### Controlling the effective hole mass of BaClF (P4/nmm) through the pressure

To determine the pressure at which BaClF (P4/nmm) attains an effective hole mass of 1.376 mₑ, within 0.010 mₑ, a series of PBEsol calculations was carried out in VASP. Calculations are available only at 0, 1.5, 3 and 4.5 GPa, so the search is confined to these settings.

A first run at 0 GPa produces 1.408 mₑ. With the first run placed at one end of the range of settings and its result too high, the remaining candidates all lay on one side, and the following run, at 1.5 GPa, gave 1.337 mₑ. Although the target of 1.376 mₑ lies between the values obtained at the neighbouring settings 0 GPa and 1.5 GPa, neither value is within the tolerance, so the search found no setting. The nearest result, 1.408 mₑ, belongs to 0 GPa, and interpolating along a straight line gives about 0.7 GPa as the point where the target would be reached.